Our task is to find, among 9 crystals that contain gallium, a crystal with an elastic constant C12 of 23.8 GPa, within 4.0 GPa. Each candidate is calculated in turn with PBEsol, using VASP. Before starting, we list the formation energy of each candidate, which is known from earlier calculations.

<table>
<tr><th>candidate</th><th>formation energy (eV/atom)</th></tr>
<tr><td>Ga2InSb3 (I-4m2)</td><td>-0.0890</td></tr>
<tr><td>ScAlGaN3 (I4mm)</td><td>-1.1406</td></tr>
<tr><td>GaAlSb2 (P3m1)</td><td>-0.1026</td></tr>
<tr><td>KGaHg2 (F-43m)</td><td>-0.0090</td></tr>
<tr><td>Ga2O3 (R-3c)</td><td>-1.9579</td></tr>
<tr><td>Sc4GaN5 (I4/m)</td><td>-1.6637</td></tr>
<tr><td>GaAgHg2S4 (I-42m)</td><td>-0.3450</td></tr>
<tr><td>GaAsO3 (R3m)</td><td>-1.5370</td></tr>
<tr><td>GaSiO3 (P-31m)</td><td>-2.3863</td></tr>
</table>

For crystals that contain gallium, earlier results suggest that the formation energy and the elastic constant C12 tend to move in opposite directions: a higher formation energy mostly comes with a lower elastic constant C12. This helps us choose among the candidates.

Beginning with Ga2O3, we find an elastic constant C12 of 175.9 GPa. This is too high, so a crystal with a higher formation energy is chosen next: KGaHg2, with a formation energy of -0.0090 eV/atom. It gives 26.0 GPa. Since this is within the tolerance of the target, this crystal is the one we were looking for.